### Adjustment of the biaxial strain in the (001) plane to reach a chosen minimum direct gap for Zr3HfO8 (P-4m2)

This workflow searches for the biaxial strain in the (001) plane that brings the minimum direct gap of Zr3HfO8 (P-4m2) to 6.194 eV (tolerance 0.020 eV). Each run is an HSE06@PBE calculation in GPAW 26.7.0. These calculations start from structures that had already been relaxed with PBE. The permitted settings are fixed at -4.5, -3, -1.5 and 0 %, and no other values can be requested.

The first run, at 0 %, gives 6.145 eV. With the first run at the limit of the range giving too low a value, the remaining settings all lie on one side of it. Of these, −3 % is taken next. The result is 6.391 eV.

The target lies between the results at −3 % and 0 %, so the next run is at −1.5 %, between the two. It gives 6.268 eV. No setting meets the tolerance. The target of 6.194 eV lies between the results for the neighbouring settings −1.5 % and 0 %, but neither is close enough. The nearer is 0 %, at 6.145 eV. A straight line between the two results reaches the target at about −0.6 %.